To find the biaxial strain in the (0001) plane that gives BeO (wurtzite) a maximum zone-centre phonon frequency without LO shift of 845.68 cm⁻¹ (within 2.00 cm⁻¹), I ran VASP with PBE at several settings. Keep in mind that the settings are limited to 0, +1.2, +2.4 and +3.6 %.

I started at 0 %. That gave 860.32 cm⁻¹. The first run used a setting at one end of the range, and its value was too high. So only settings on one side are left. Next I tried +1.2 %. It gives 846.37 cm⁻¹. This lies within the tolerance of the target. The search took two runs.